We want to find the pressure at which CaFe2S4 (I4_1/amd) has a mean nearest-neighbour distance of 2.332 Å, to within 0.004 Å. The calculations use PBE in the unnamed code. In this set of calculations, runs are possible at 0, 3, 6 and 9 GPa and nowhere in between.

We start at 0 GPa and get 2.379 Å. So far the result is too high. We know that pressure usually brings the atoms closer together. That points us to 6 GPa, and this run gives 2.342 Å.

A straight line through the last two runs reaches the target at about 7.6 GPa. The nearest available setting is 9 GPa, and it gives 2.324 Å. So the search ends without a match. Between 6 GPa and 9 GPa the result crosses 2.332 Å, yet both results miss the tolerance. We report 9 GPa, which gives 2.324 Å, as the closest. A linear estimate puts the target at about 7.7 GPa.